**Search among sheets that contain chlorine for a crystal with the wanted electron affinity**

The question is which of 14 sheets that contain chlorine has an electron affinity of 4.2 eV, to within 0.1 eV. The electron affinity is calculated for one candidate at a time with PBE+D3(BJ) in GPAW 26.7.0.

The band gap of each candidate is known from earlier calculations:

```
candidate                               form  band gap (eV)
TiPbI3Cl3                       single layer           1.22
Bi2PICl2                        single layer           1.22
Bi4BrCl3O4                          2 layers           2.50
BeCl2                               4 layers           5.82
ZrHf3N4Cl4                          2 layers           2.13
LiGaCl4                             2 layers           3.20
ZrHfN2Cl2                       single layer           2.13
CdCl2       turned 180°, Cl over a deeper Cl           3.77
CaCl2                           single layer           5.79
AlGaCl6                             2 layers           3.80
MgCl2                               4 layers           5.73
MnPbI2Cl2                           2 layers           1.86
TiRhCl6                             2 layers           0.18
CaMg2Cl6                            2 layers           5.41
```

Among sheets that contain chlorine, a larger band gap has mostly gone with a smaller electron affinity in earlier results. The search uses this as a guide.

A first run on Bi4BrCl3O4 returns an electron affinity of 4.8 eV. That is too high, so a crystal with a larger band gap is next: CdCl2, whose band gap is 3.77 eV. It gives 4.2 eV. That matches the target of 4.2 eV. Search closed after two runs.